This entry searches 12 crystals with the rock-salt structure for a maximum zone-centre phonon frequency without LO shift of 292.6 cm⁻¹ within 8.0 cm⁻¹. Each candidate is calculated in turn with PBEsol in VASP 6.6.1.

The table lists the bulk modulus of every candidate, taken from earlier calculations.

| candidate | bulk modulus (GPa) |
|---|---|
| KF | 34 |
| MgTe | 50 |
| ThS | 132 |
| ScTe | 71 |
| LiBr | 29 |
| LiCl | 35 |
| LiF | 74 |
| ZrS | 149 |
| AlSb | 69 |
| CeO | 168 |
| YSb | 65 |
| ZrN | 270 |

The candidates are crystals with the rock-salt structure. Earlier results for crystals with the rock-salt structure indicate that a higher bulk modulus mostly comes with a higher maximum zone-centre phonon frequency without LO shift, and this guides which candidate is tried.

First candidate: LiBr, giving 180.9 cm⁻¹.

Below target, so a higher bulk modulus is needed. ThS, at 132 GPa, gives 292.5 cm⁻¹.

This matches the target of 292.6 cm⁻¹ within the tolerance, so the crystal is the one looked for.